Sought among 9 crystals that contain cobalt: a Fermi velocity of 2.1 ×10⁵ m/s, within 0.1 ×10⁵ m/s. Candidates are calculated one at a time with PBEsol in Elk 10.4.9. The structures used had been relaxed with PBE.

The candidates with their known mean atomic mass:

```json
[
  {"candidate": "TiVCo2", "structure": "Pmm2", "mean atomic mass (u)": 54},
  {"candidate": "AlCo", "structure": "CsCl type", "mean atomic mass (u)": 43},
  {"candidate": "GaCo", "structure": "CsCl type", "mean atomic mass (u)": 64},
  {"candidate": "CoSi2", "structure": "fluorite", "mean atomic mass (u)": 38},
  {"candidate": "CoRuSi2", "structure": "P4mm", "mean atomic mass (u)": 54},
  {"candidate": "CoSi", "structure": "CsCl type", "mean atomic mass (u)": 44},
  {"candidate": "Al2CoCu", "structure": "Heusler", "mean atomic mass (u)": 44},
  {"candidate": "AlCoMo2", "structure": "F-43m", "mean atomic mass (u)": 69},
  {"candidate": "Co2Si", "structure": "antifluorite", "mean atomic mass (u)": 49}
]
```

Previous results for crystals that contain cobalt mostly pair a higher mean atomic mass with a lower Fermi velocity, and candidates are chosen accordingly. Starting with CoRuSi2: Fermi velocity 2.7 ×10⁵ m/s. The value is above the target, so the next candidate has a higher mean atomic mass. This is GaCo (64 u), which gives 2.6 ×10⁵ m/s. Above the target, so a higher mean atomic mass is tried next. AlCoMo2, at 69 u, gives 2.1 ×10⁵ m/s. This crystal is the one looked for, and the search ends here.